Among 12 crystals that contain zirconium, we seek one with a mean nearest-neighbour distance of 2.66 Å to within 0.03 Å, calculating the mean nearest-neighbour distance with LDA in CP2K for one candidate at a time.

Known values of the mean atomic mass for all candidates are summarised as follows.

```
candidate    structure  mean atomic mass (u)
Zr10SiSb6As      P-31m                  97.0
ZrTiS4          P2_1/m                  44.6
ZrPbAsN           P3m1                  96.8
Zr2CN             Pmmn                  52.1
ZrTeSe           P-6m2                  99.3
ZrTi2N3           C2/m                  38.2
ZrTi2O            Cmmm                  50.7
ZrTiN           Pmn2_1                  51.0
ZrTiSn2O6         P4mm                  47.3
ZrTe2             Cmce                 115.5
ZrTe              Pnma                 109.4
ZrAs         rock salt                  83.1
```

For crystals that contain zirconium, earlier data suggest that the mean nearest-neighbour distance is mostly larger where the mean atomic mass is higher, which is used to direct the search. We begin with ZrTe2, for which the mean nearest-neighbour distance is 2.86 Å. The result is above the target, so Zr10SiSb6As, with a lower mean atomic mass of 97.0 u, is calculated next and gives 2.79 Å. Since the result lies above the target, the next candidate should have a lower mean atomic mass. The choice is ZrAs (83.1 u), giving 2.68 Å. The target is reproduced within the tolerance, and this crystal is accordingly selected.